The aim is to find which of 11 crystals of space group R-3 has a transverse speed of sound of 2.3 km/s, within 0.1 km/s, calculating one candidate at a time with PET-OMat-S in UPET. Each candidate's mean nearest-neighbour distance, taken from earlier calculations, appears in the following table.

```
candidate,mean nearest-neighbour distance (Å)
RbAlC2O6,1.519
V3CrTe6,2.747
TiFeBi2O6,2.091
VCr3Te6,2.724
NiWF6,2.020
NaNbO3,2.015
CdCo2Sb2P6O24,1.615
V6WN7,2.025
TlMo6Te8,2.755
Li2MoGeO6,1.926
NiCu5Sn6,2.591
```

Guiding the choice is a rule from earlier results for crystals of space group R-3: as mean nearest-neighbour distance rises, transverse speed of sound mostly falls. A first calculation on CdCo2Sb2P6O24 yields 3.4 km/s. Too high. Next is TiFeBi2O6, whose mean nearest-neighbour distance of 2.091 Å is larger, with a result of 2.3 km/s. This crystal is the one that was looked for, and the search ends here.